At which share of Si replaced by Ge does the refractive index of Si2N2O (Cmc2_1) reach 1.79, within 0.01? Calculations with r2SCAN+D3(BJ) in the unnamed code answer this. A separate relaxation with r2SCAN gave the crystal structures used here. The available settings are 0, 25, 50, 75 and 100 %. No others can be used.

A first run at 75 % gives 1.91. The result exceeds the target. We need a second point to find the direction. At 100 % we get 1.96. A linear estimate from the last two runs points to about 15 %. We run the closest setting, 25 %, and get 1.83. Drawing a straight line through the last two results gives about 2 %. The run at 0 %, the nearest setting, yields 1.79. This is within the tolerance, and the search ends.

Each run is listed in the table below, in sequence.

```
share replaced (%)  long-wavelength refractive index
75                                              1.91
100                                             1.96
25                                              1.83
0                                               1.79
```